Task: find the biaxial strain in the (001) plane at which the density of LiBr (rock salt) reaches 3.484 g/cm³, within 0.006 g/cm³. Each run calculates the density with PBE in Quantum ESPRESSO 7.5. Each run must use one of the following settings: -1, 0, +1 and +2 %.

At 0 %, the first calculation gives 3.448 g/cm³.
The current value is too low. Since stretching a crystal usually lowers its density, the next run uses -1 %, which gives 3.488 g/cm³.
With this result inside the tolerance, the search for 3.484 g/cm³ is complete.
An exact value of 3.484 g/cm³ would lie at about -0.90 %, by interpolation.